Adjusting the density of Sr2TiNbO6 (P4/mmm) by biaxial strain in the (100) plane

This section describes a search for the biaxial strain in the (100) plane that brings the density of Sr2TiNbO6 (P4/mmm) to 5.333 g/cm³, within 0.008 g/cm³. All runs use PET-MAD-S 1.6 in UPET. The set of admissible settings is restricted to 0, +0.8, +1.6 and +2.4 %.

The first run, at 0 %, gives 5.441 g/cm³. With the value too high, the relation that stretching a crystal usually lowers its density determines the side on which to continue. The run at +1.6 % returns 5.330 g/cm³. The deviation from 5.333 g/cm³ is within the tolerance. The search is therefore complete after two runs. The setting at which the value would equal 5.333 g/cm³ exactly is, by interpolation, about +1.557 %.